Which share of K replaced by Na gives KCuMoN2 (P-4m2) the wanted lattice parameter a

The lattice parameter a of KCuMoN2 (P-4m2) depends on the share of K replaced by Na. Which share of K replaced by Na gives 3.636 Å, within 0.003 Å? PBE calculations in VASP are used to find out. Runs are available only at 0, 25, 50, 75 and 100 %.

First run: 0 %, giving 3.662 Å. First run: extreme setting, value too high. Remaining settings lie on one side. Run at 25 % gives 3.650 Å. A straight line through the last two runs reaches the target at about 54 %. The nearest setting available is 50 %. It gives 3.648 Å.

Still short of the target, in the right direction. The next run is at 100 %, giving 3.610 Å. By a straight line through the last two results, the target lies near 66 %. So the next run is at 75 %. It gives 3.635 Å. That is close enough to 3.636 Å. Search done after five runs.